The aim is to find the strain along [11-20] under uniaxial stress at which Ga3In5Se8 (P3m1) has a minimum direct gap of 0.949 eV, within 0.010 eV. The minimum direct gap is calculated with r2SCAN+D3(BJ) in VASP. The available settings are limited to -1, 0, +1 and +2 %.

The first run, at 0 %, gives 0.884 eV. The value is below the target. Since a single run gives no direction, a second run follows at +1 %, with 0.814 eV. A straight line through the last two runs reaches the target at about -0.9 %. The nearest available setting is -1 %, which gives 0.951 eV. The target value 0.949 eV is reached within the tolerance, which ends the search.

All runs from this section are summarized below in chronological order.

```
strain (%)  minimum direct gap (eV)
0                             0.884
1                             0.814
-1                            0.951
```